### Search among crystals of space group P-3m1 for a target elastic constant C12

We look for a crystal among 12 crystals of space group P-3m1 with an elastic constant C12 of 37.44 GPa, to within 6.00 GPa. Each run covers one candidate, with PET-OMat-S in UPET. The table lists the volume per atom of each candidate as obtained in earlier calculations.

| candidate | volume per atom (Å³) |
|---|---|
| Ti3MoSi2 | 14.87 |
| CoPtTe2 | 19.91 |
| NiIr | 12.99 |
| NiCuTe2 | 19.59 |
| Al6Cu2Pt | 16.57 |
| ZrWMo2N4 | 10.61 |
| HgPd2Se3 | 21.98 |
| Ag2Au3Pd4Sn3 | 18.11 |
| Hf5VC4 | 14.54 |
| YZn2Si2 | 19.53 |
| CrAuSe2 | 20.03 |
| MnCoTe2 | 19.95 |

Among crystals of space group P-3m1, a larger volume per atom has mostly gone with a lower elastic constant C12 in earlier results, and the choice follows this. Run 1, NiCuTe2: 74.66 GPa. Above target. The next candidate, HgPd2Se3, has a larger volume per atom of 21.98 Å³ and gives 35.18 GPa. With the target, 37.44 GPa, met, this is the crystal sought. The search ends after two runs.